In this exercise, we search 14 crystals that contain zirconium for one with a minimum direct gap of 6.3 eV, to within 0.2 eV. Each candidate is calculated separately with PBE0 in VASP 6.6.1. The crystal structures had been relaxed with r2SCAN before these calculations. Before starting, here is the mean atomic mass of every candidate:

| candidate | structure | mean atomic mass (u) |
|---|---|---|
| Zr2Hf2SeS7 | Cm | 70.2 |
| ZrHfSi2O8 | P2 | 37.8 |
| ZrHf2TiO8 | P-42m | 52.0 |
| ZrO2 | Pca2_1 | 41.1 |
| ZrSiC2 | R3m | 35.8 |
| ZrSi2GeO8 | P3m1 | 29.0 |
| ZrTiPb2O6 | Fm-3m | 64.9 |
| Zr3SnPb2O9 | P4/mmm | 63.4 |
| ZrPdGe | half-Heusler | 90.1 |
| Sr2ZrSnO6 | I4/m | 48.1 |
| ZrTiCo2As2 | P-4m2 | 67.8 |
| ZrHfTi2O8 | C222 | 41.1 |
| ZrTiO4 | Pmmm | 33.8 |
| ZrSi2GeO8 | P-1 | 29.0 |

To choose the next candidate, we use a trend seen in earlier results for crystals that contain zirconium: those with a higher mean atomic mass mostly have a smaller minimum direct gap.

First we calculate ZrHfSi2O8 and obtain 6.6 eV.

The result is above the target. We therefore pick a crystal with a higher mean atomic mass, ZrO2 (41.1 u), and get 6.4 eV.

The result is within the tolerance, and this crystal is the one the search was after.